Which biaxial strain in the (001) plane brings the strain normal to the plane of LaAlO3 (cubic perovskite) to 1.25 %, give or take 0.20 %? The answer comes from r2SCAN calculations in VASP. No values are stored for settings other than -2, -1, +1 and +2 %.

The first run, at +2 %, gives -1.43 %. The value so far is too low. Since a crystal that is stretched in a plane usually gets thinner across it, the next run uses +1 %, which gives -0.73 %. Drawing a straight line through the last two results puts the target near -1.8 %. The closest setting on offer, -2 %, gives 1.56 %. The runs at -2 % and +1 % enclose the target. At -1 %, between them, the result is 0.77 %. Although the target of 1.25 % lies between the results for -2 % and -1 %, no available setting reaches it within the tolerance. These two settings are neighbours. The closest result belongs to -2 %, at 1.56 %, and interpolating linearly gives about -1.6 % for the target.

All runs from the description above are collected here in the order of execution.

```
strain (%)  normal strain (%)
2                       -1.43
1                       -0.73
-2                       1.56
-1                       0.77
```